Tuning the minimum direct gap of Ge3SnSe2S2 (Pm) by biaxial strain in the (001) plane

For Ge3SnSe2S2 (Pm), the biaxial strain in the (001) plane is varied until the minimum direct gap comes to 1.59 eV within 0.01 eV. Method: HSE06@PBE, program: GPAW 26.7.0. The calculations used structures previously relaxed with rev-vdW-DF2. Runs are possible only at the following settings: -1.5, 0, +1.5 and +3 %.

Run 1, at 0 %: 1.55 eV. Result too low. A second setting, -1.5 %, is tested to fix the direction. It gives 1.49 eV. The linear estimate is about +1.0 %. Nearest setting: +1.5 %. Result: 1.59 eV. At +1.5 %, 1.59 eV lies within the tolerance. The search ends after three runs.